This search looks for the share of Be replaced by Mg at which the maximum zone-centre vibration frequency of BeTe (zinc blende) comes to 508.0 cm⁻¹, within 10.0 cm⁻¹, using PBEsol in Quantum ESPRESSO. Only the settings 0, 25, 75 and 100 % are available for runs.

The first run, at 75 %, gives 410.9 cm⁻¹. This is too low, and one run does not show which way to move, so the second run goes to 25 %. It gives 486.1 cm⁻¹. A straight line through the last two runs reaches the target at about 10 %. The nearest available setting is 0 %, which gives 546.4 cm⁻¹. The target of 508.0 cm⁻¹ lies between the results for 0 % and 25 %, which are neighbouring settings, but neither result falls within the tolerance. The closest is 25 %, with 486.1 cm⁻¹. A straight line between the two results reaches the target at about 16 %.